## Locating a target density among crystals that contain selenium

A crystal with a density of 3.9 g/cm³, within 0.1 g/cm³, was searched for among 9 crystals that contain selenium. To this end, the density was computed with the unnamed plane-wave code, using PBEsol, for one candidate at a time. The following table gives the known mean atomic mass for each candidate.

\begin{tabular}{lr}
\hline
candidate & mean atomic mass (u) \\
\hline
NaAlSe2 (I4/mcm) & 52.0 \\
SnSe (Pnma) & 98.8 \\
Cu2Se (antifluorite) & 68.7 \\
MoSe (NiAs type) & 87.5 \\
GaAgSe2 (chalcopyrite) & 83.9 \\
CaSe (I4mm) & 59.5 \\
ZrSe2 (CdI2 type) & 83.1 \\
SnSe2 (2H-MoS2 type) & 92.2 \\
InSe2 (P4/nmm) & 90.9 \\
\hline
\end{tabular}

The choice of the next candidate was based on earlier results for crystals that contain selenium, according to which a higher mean atomic mass is mostly accompanied by a higher density.

The search was started with SnSe, giving 6.3 g/cm³. This result is too high, so a crystal with a lower mean atomic mass was chosen next: Cu2Se, whose mean atomic mass is 68.7 u. It gave 7.3 g/cm³. Contrary to expectation, the value obtained for Cu2Se lies further from the target, showing that the mean atomic mass alone does not govern the outcome. The search was continued. A crystal with a lower mean atomic mass was required, since the result was too high. For NaAlSe2, with 52.0 u, the calculation yielded 3.9 g/cm³. Since this result lies within the tolerance, the search was concluded with this crystal.